At which biaxial strain in the (010) plane does the volume per atom of ZrTiN2 (Cmmm) reach 10.93 Å³, within 0.01 Å³? This is answered here by calculations with r2SCAN in VASP 6.6.1. For reference, the available settings are -1, -0.5, 0, +0.5 and +1 %, and no others.

The search starts at 0 %, with a result of 10.87 Å³. The value so far is too low. Since stretching a crystal usually gives it more volume, the next run moves to +1 %, which gives 11.01 Å³.

A straight line through the last two runs reaches the target at about +0.43 %. The nearest available setting is +0.5 %, which gives 10.94 Å³. This lies within the tolerance, so the search ends after three runs.